Objective: find the pressure at which the mean nearest-neighbour distance of SiGe2SnO8 (Imm2) reaches 1.812 Å, within 0.001 Å. Method: LDA calculations in GPAW 26.7.0. Calculations can be carried out for 0, 4, 8 and 12 GPa only, and at no other setting.

The search starts at 0 GPa, which gives 1.838 Å. Pressure usually brings the atoms closer together. With the value too high, this points to 4 GPa as the next setting. Result: 1.829 Å. A straight line through the last two runs reaches the target at about 11.6 GPa. The nearest available setting is 12 GPa, which gives 1.812 Å. The result meets the target of 1.812 Å within tolerance. The search ends after three runs.

For reference, the runs described above are tabulated here in chronological order.

```
pressure (GPa)	mean nearest-neighbour distance (Å)
0	1.838
4	1.829
12	1.812
```